## Finding the share of Si replaced by Ge that gives Si3SnO8 (C2/m) the wanted maximum zone-centre vibration frequency

Using VASP 6.6.1 with PBEsol, we search for the share of Si replaced by Ge at which the maximum zone-centre vibration frequency of Si3SnO8 (C2/m) comes to 872 cm⁻¹ within 4 cm⁻¹. We can run calculations at 0, 33.3, 66.7 and 100 %, and at no other settings.

A first calculation at 100 % yields 792 cm⁻¹.

With the first run already at an end of the range and its value too low, there was just one direction left to go. Moving that way to 33.3 % gave 843 cm⁻¹.

That moved toward the target without reaching it, so the next run goes further, to 0 %, and gives 870 cm⁻¹.

That does it. The run at 0 % gives 870 cm⁻¹, which meets the target after three runs.

All runs mentioned above appear in the table below, arranged in the order in which they were performed.

| share replaced (%) | max. vibration at Γ (cm⁻¹) |
|---|---|
| 100 | 792 |
| 33.3 | 843 |
| 0 | 870 |